Which of 11 crystals of space group C2/m has a formation energy of -3.006 eV/atom, within 0.100 eV/atom? The formation energy is calculated for one candidate at a time, with r2SCAN in VASP 6.6.1. The volume per atom of every candidate is known from earlier calculations. It is listed in the following table.

| candidate | volume per atom (Å³) |
|---|---|
| KTl2Bi3S6 | 27.298 |
| TiSi3O8 | 8.431 |
| BaGe2Pb | 28.526 |
| Al2GaTe3 | 25.360 |
| YGa3Cu4O8 | 12.062 |
| HfNb3O8 | 11.992 |
| Ge3Te2Se | 25.085 |
| Si3Ge2 | 21.073 |
| Mg6CdHgF16 | 11.964 |
| Zr2HfTi3N6 | 10.850 |
| Pb4Te2SeS | 31.069 |

For crystals of space group C2/m, earlier results link a larger volume per atom with a higher formation energy in most cases. The choice of the next candidate followed this rule. The search starts with Zr2HfTi3N6. The result is -1.927 eV/atom. The result is above the target. So the next candidate has a smaller volume per atom: TiSi3O8, at 8.431 Å³. It gives -2.965 eV/atom. The crystal meets the condition. The search took two runs.